Among 9 crystals that contain titanium, one is sought whose volume per atom lies within 0.2 Å³ of 10.6 Å³. The volume per atom is obtained candidate by candidate from PBEsol calculations in Quantum ESPRESSO 7.5.

The candidates and their known mean atomic masses are listed here.

| candidate | structure | mean atomic mass (u) |
|---|---|---|
| ZrTiTa2Si4 | Pmm2 | 77 |
| NaTi2O4 | spinel | 26 |
| Hf4Ti4CN7 | Amm2 | 63 |
| Zr2TiNb3 | P-6m2 | 85 |
| HfTiN | Pmn2_1 | 80 |
| HfTi2VO8 | P-1 | 38 |
| Ti4IrW3Si8 | Pm | 72 |
| TiWSN | P-6m2 | 69 |
| Na8TiSiO8 | P1 | 22 |

For crystals that contain titanium, earlier calculations indicate that the volume per atom is mostly larger where the mean atomic mass is higher. The selection of candidates follows this trend. The first calculation, for TiWSN, yields 12.2 Å³. With the result above the target, Hf4Ti4CN7 follows, having a mean atomic mass of 63 u, which is lower. Its result is 10.5 Å³. The crystal sought is Hf4Ti4CN7: its value of 10.5 Å³ meets the target of 10.6 Å³, reached after two runs.